## Step by step: setting the in-plane stress of Si (P6_3/mmc) with the biaxial strain in the (10-10) plane

At which biaxial strain in the (10-10) plane does the in-plane stress of Si (P6_3/mmc) reach -3.4 GPa? We allow a tolerance of 0.7 GPa and find the answer with modified Tersoff calculations in LAMMPS. The settings available to us are limited to -3, -1.5, +1.5 and +3 %, so the search has to stay within these values.

The first run, at +1.5 %, gives 3.1 GPa.

At this point the result is too high. Here a basic fact helps us: more stretching needs more tensile stress. Following it, we choose -1.5 % for the next run and obtain -3.5 GPa. This is within the tolerance, so we stop. In total the search needed two runs.